Goal: find among 8 films with (001) faces a crystal whose electron affinity is 2.7 eV, within 0.1 eV. Each candidate was calculated separately with PBE+D3(BJ) in VASP. From earlier calculations we had the following values of band gap for the candidates.

| candidate | crystal structure | film | band gap (eV) |
|---|---|---|---|
| KNa2I3(001) | – | 10 Å, Na at the surface | 3.5 |
| Cs2KI3(001) | – | 10 Å, Cs at the surface | 3.5 |
| MgO(001) | rock salt | 6.3 Å | 3.5 |
| SrPb2S3(001) | – | 9 Å, Pb at the surface | 1.1 |
| SrS(001) | – | 9 Å, Sr at the surface | 2.5 |
| KI(001) | – | 10 Å, K at the surface | 4.0 |
| Rb2KI3(001) | – | 10 Å, Rb at the surface | 4.0 |
| GeO2(001) | rutile | 5.8 Å | 2.1 |

The choice followed earlier results for films with (001) faces, in which a larger band gap was mostly accompanied by a smaller electron affinity. The search began with Rb2KI3(001). Its electron affinity was 1.4 eV. Too low. The next candidate, KNa2I3(001), had a smaller band gap of 3.5 eV and came out at 2.7 eV. This was the crystal we were looking for, so the search ended after two runs.